# Finding a target bulk modulus among crystals that contain calcium

Calculations with PBEsol in VASP 6.6.1, done one candidate at a time, were used to find which of 10 crystals that contain calcium has a bulk modulus of 65.8 GPa, within 3.0 GPa. For reference, here is the mean nearest-neighbour distance of every candidate, taken from earlier calculations:

| candidate | mean nearest-neighbour distance (Å) |
|---|---|
| SrCa3O4 (R-3m) | 2.422 |
| SrCaOsH6 (F-43m) | 1.921 |
| CaSn3SeS3 (P4/mmm) | 2.889 |
| CaPb3F8 (Pm-3m) | 2.438 |
| SrCaNb2O6 (P4/mmm) | 2.159 |
| CaZn2SeS2 (Imm2) | 2.399 |
| Ba2CaWO6 (I4/m) | 2.130 |
| CaPb (P4/mmm) | 3.383 |
| Ca2SeO (P4/mmm) | 2.724 |
| Ca3Al2Si2 (Immm) | 2.762 |

Previous results for crystals that contain calcium say that a larger mean nearest-neighbour distance mostly means a lower bulk modulus, at least within this group. The search relies on that.

I started with Ba2CaWO6. Result: 123.4 GPa. Above target, so the next candidate has a larger mean nearest-neighbour distance: Ca2SeO at 2.724 Å. It gives 66.4 GPa. That is close enough to 65.8 GPa to be within the tolerance, so this crystal is the one sought.